I looked for the strain along [001] under uniaxial stress at which the Fermi velocity of TiSi (Cmmm) comes to 4.47 ×10⁵ m/s, within 0.01 ×10⁵ m/s, using LDA in SIESTA 5.4.2. The setup allows runs at -2.4, -1.6, -0.8 and 0 % and at no other settings.

The first run, at 0 %, gives 4.53 ×10⁵ m/s. With the first run at the limit of the range giving a value that was too high, every remaining setting lies on one side of it. Next in line was -0.8 %, which gave 4.51 ×10⁵ m/s.

A straight line through the last two runs reaches the target at about -2.40 %. The nearest available setting is -2.4 %, which gives 4.43 ×10⁵ m/s. The linear estimate from the last two runs is about -1.60 %. The closest setting available is -1.6 %, giving 4.47 ×10⁵ m/s. This meets the target of 4.47 ×10⁵ m/s within the tolerance, and the search stops after four runs.